This section looks for an electronic permittivity of 4.90, within 0.20, among 8 crystals that contain titanium. We compute the electronic permittivity of each candidate separately, with AM05 in VASP. The crystal structures had been relaxed with r2SCAN before these calculations. The table below gives the band gap of every candidate. These values come from earlier calculations.

| candidate | band gap (eV) |
|---|---|
| Zr3TiN4O2 (Amm2) | 1.093 |
| TiGeN2O (Cc) | 2.570 |
| MgTiZnSnO6 (R3) | 2.811 |
| Ti2N2O (Cmc2_1) | 2.078 |
| TiSi2GeO8 (C2) | 4.418 |
| TiSiO4 (F-43m) | 4.053 |
| SrCaTi2O6 (I-42m) | 2.133 |
| TiZn2SnO6 (R3) | 2.656 |

Among crystals that contain titanium, earlier results link a larger band gap to a lower electronic permittivity in most cases. This guides the search.

1. The first candidate is Ti2N2O. Its electronic permittivity comes out at 6.05.
2. The value exceeds the target. A larger band gap is called for. MgTiZnSnO6 has 2.811 eV and gives 4.78.

This meets the target of 4.90, so the search ends here.